# In search of the right biaxial strain in the (001) plane: the band gap of SiGe5N8 (F-43m)

The aim here is to find the biaxial strain in the (001) plane at which SiGe5N8 (F-43m) attains a band gap of 3.504 eV, to within 0.020 eV. The answer comes from calculations with GLLB-SC, run in GPAW. Before these calculations, the structures were relaxed with a different method, PBEsol. Within this study, a crystal can be computed at -3, -2, -1 and 0 % only.

Starting at 0 % gives a value of 3.773 eV. With the extreme setting of the first run giving too high a result, every remaining candidate lay on a single side of it. Of these, −2 % was tried next, and the calculation returned 3.570 eV. Drawing a straight line through the last two points places the target near −2.7 %. The run is made at −3 %, the nearest possible setting, and returns 3.461 eV. This search finds no suitable setting. The results for the neighbouring settings −3 % and −2 % enclose 3.504 eV, though neither comes within the tolerance. The nearer result belongs to −3 %, at 3.461 eV, and a linear interpolation between the pair meets the target at about −2.6 %.